Among 10 crystals that contain lead, the aim is to find one with a volume per atom of 31.375 Å³, within 0.700 Å³, by calculating the volume per atom with PET-MAD-S 1.6 in UPET for one candidate after another. Already known for each candidate is the mean atomic mass, given in the following table.

| candidate | structure | mean atomic mass (u) |
|---|---|---|
| MgPb4Se4S | I4mm | 120 |
| Pb5Se2S3 | Immm | 129 |
| Pb2SeS3 | Fmm2 | 98 |
| Pb6TeSe2S3 | P4/mmm | 135 |
| Na2SnPbI6 | P4/mmm | 113 |
| Zn3Sn2PbAs2P4 | I2_12_12_1 | 76 |
| PbTe | CsCl type | 167 |
| Cu2PbO2 | C2/c | 73 |
| NbAlPb2O6 | P4/mmm | 63 |
| Au4Pb2SbAs3 | Cm | 155 |

The choice is guided by earlier results for crystals that contain lead: in these, a higher mean atomic mass mostly comes with a larger volume per atom.

1. For NbAlPb2O6, the first candidate, the result is 12.210 Å³.
2. Next, because the value is too low, comes Pb5Se2S3, whose mean atomic mass of 129 u is higher. Its result is 27.882 Å³.
3. Taking a straight line through the last two results, a mean atomic mass of about 144 u should meet the target. This makes Pb6TeSe2S3, at 135 u, the next choice, and it gives 29.189 Å³.
4. That is too low, so a crystal with a higher mean atomic mass comes next: Au4Pb2SbAs3, whose mean atomic mass is 155 u. It gives 26.320 Å³.
5. With Au4Pb2SbAs3, the result moved further from the target, against the guide, so the mean atomic mass alone does not settle the matter. The search goes on. With the result below the target, PbTe is chosen for its higher mean atomic mass of 167 u. It gives 31.855 Å³.

Since this is within the tolerance of the target value, this crystal is the one that was looked for, found after five runs.